LaS (rock salt): pressure required for a given density

Task: find the pressure at which LaS (rock salt) has a density of 5.818 g/cm³ (tolerance 0.009 g/cm³). Method: r2SCAN+D4, in VASP 6.6.1. Only the settings 0, 1, 2 and 3 GPa are available for calculation.

First result, at 2 GPa, is 5.755 g/cm³. Result so far: too low. Known relation: pressure raises the density. Next setting accordingly: 3 GPa. Value: 5.814 g/cm³. The result lies within the tolerance around the target 5.818 g/cm³. The search stops after two runs.